# A search among crystals that contain aluminium for a chosen density of states near the Fermi level

I sought, among 9 crystals that contain aluminium, a crystal with a density of states near the Fermi level of 0.56 states/eV per atom within 0.02 states/eV per atom. The density of states near the Fermi level was computed with LDA+SOC in GPAW, one candidate at a time. I did not relax the structures with the method used for the properties but beforehand, with r2SCAN. The candidates and their known mean atomic masses are as follows.

```
candidate           mean atomic mass (u)
AlWMo2 (Ama2)                      100.7
Al4CuRh (C2/m)                      45.7
TiTaNbAl5 (P4/mmm)                  57.1
TiTaAl5W (P4/mmm)                   68.4
NbAlRu6 (P4/mmm)                    90.8
Al4CuRu (Cmmm)                      45.4
AlWMo (I4mm)                       102.3
Al4CuRu (C2/m)                      45.4
ZrTiTaAl5 (P4/mmm)                  56.9
```

In earlier results for crystals that contain aluminium, the mean atomic mass and the density of states near the Fermi level have mostly risen together, a higher mean atomic mass going with a higher density of states near the Fermi level. I follow this trend in picking the next candidate.

1. The first candidate is Al4CuRu (Cmmm), with a density of states near the Fermi level of 0.31 states/eV per atom.
2. As the value is too low, I went on to TiTaAl5W, whose mean atomic mass of 68.4 u is higher. The calculation gives 0.56 states/eV per atom.

I stop here, since this crystal meets the target of 0.56 states/eV per atom.